Which of 13 crystals of space group P3m1 reaches an elastic constant C33 of 112 GPa, within 20 GPa? Candidates are calculated one after another with PBEsol in the unnamed code.

The candidates and their mean nearest-neighbour distances, from earlier calculations:

| candidate | mean nearest-neighbour distance (Å) |
|---|---|
| TiTaMoP3 | 2.4643 |
| Al3Ga2InSb6 | 2.6736 |
| Ta2VCN2 | 2.1559 |
| Al2RhIr | 2.4961 |
| Ga6SbP5 | 2.3782 |
| InAgAuPd | 2.6933 |
| Ga3InSb2As2 | 2.5569 |
| CuAgBr2 | 2.4662 |
| Ga3As2P | 2.4003 |
| TiRuMo2N4 | 2.0991 |
| Si2Ge3C | 2.1919 |
| TiWC | 2.1025 |
| Hf2NbC2N | 2.2422 |

Among crystals of space group P3m1, a larger mean nearest-neighbour distance has mostly gone with a lower elastic constant C33 in earlier results. The search uses this to choose candidates.

1. The search starts with Hf2NbC2N: elastic constant C33 is 494 GPa.
2. To bring the value down, Al3Ga2InSb6 (mean nearest-neighbour distance 2.6736 Å, so larger) is tried: 106 GPa.

The target is met within the tolerance, and this crystal ends the search.